Using r2SCAN in VASP, I searched for the biaxial strain in the (010) plane at which the in-plane stress of Cd3Te2Se (Imm2) equals 1.07 GPa, within a tolerance of 0.10 GPa. Runs are possible only at the following settings: -1.5, -0.75, +0.75 and +1.5 %.

The calculation at -1.5 %, the first of the series, gave -1.03 GPa. With the result too low, I relied on the fact that more stretching needs more tensile stress. That points towards -0.75 %, which gave -0.52 GPa.

The last two runs, joined by a straight line, suggest about +1.59 %. At +1.5 %, the nearest setting available, the result was 1.04 GPa. With this result the target is met within the tolerance, after three runs.